### Search over biaxial strain in the (0001) plane for a target Fermi velocity of PdGeO2 (R-3m)

For PdGeO2 (R-3m), the biaxial strain in the (0001) plane is sought at which the Fermi velocity equals 2.20 ×10⁵ m/s to within 0.03 ×10⁵ m/s. The runs were made in SIESTA with vdW-DF-cx. Prior to these calculations, all structures were relaxed with PBEsol. The runs are limited to -2.4, -1.2, 0, +1.2 and +2.4 %, and no other settings can be calculated.

A first run was made at 0 %, giving 2.47 ×10⁵ m/s. This value is too high, and from a single run the direction of the correction cannot be told, so a second run was made at +1.2 %. It gave 2.61 ×10⁵ m/s.

A linear estimate from the last two runs places the target near -2.3 %. The closest available setting is -2.4 %, where 2.21 ×10⁵ m/s was obtained. The result lies within the tolerance of the target, and no further runs are made. In total, three runs were required.